### Target basal-plane phonon-limited electron mobility at 300 K in crystals of space group P-3m1

The basal-plane phonon-limited electron mobility at 300 K of 11 crystals of space group P-3m1 is calculated one by one with r2SCAN (VASP) until one reaches 33 cm²/(V s) within 6 cm²/(V s). For the mobility, the bands were fitted to HSE06 in VASP, and the electron–phonon couplings come from a GGA in Quantum ESPRESSO.

From earlier calculations, effective electron mass is already available for each candidate:

| candidate | electron mass (mₑ) |
|---|---|
| SrCa2Se3 | 0.40 |
| SrCa2Sb2 | 0.60 |
| SrCa2As2 | 0.71 |
| Zr2CN4 | 0.73 |
| Sr2CaTe3 | 0.36 |
| SrCa2Te3 | 0.36 |
| SrCa2S3 | 0.42 |
| SrAg2S2 | 0.19 |
| SrCa2N2 | 0.28 |
| BaMg2Sb2 | 0.34 |
| SrZn2N2 | 0.13 |

Guide for the search: in earlier results for crystals of space group P-3m1, basal-plane phonon-limited electron mobility at 300 K mostly falls as effective electron mass rises, a larger effective electron mass going with a lower basal-plane phonon-limited electron mobility at 300 K.

The first candidate, SrCa2S3, gives 65 cm²/(V s).

Above target. The next candidate, SrCa2Sb2, has a larger effective electron mass of 0.60 mₑ and returns 50 cm²/(V s).

Above target, so larger effective electron mass next: SrCa2As2, effective electron mass 0.71 mₑ, gives 33 cm²/(V s).

This is the crystal sought. Search closed.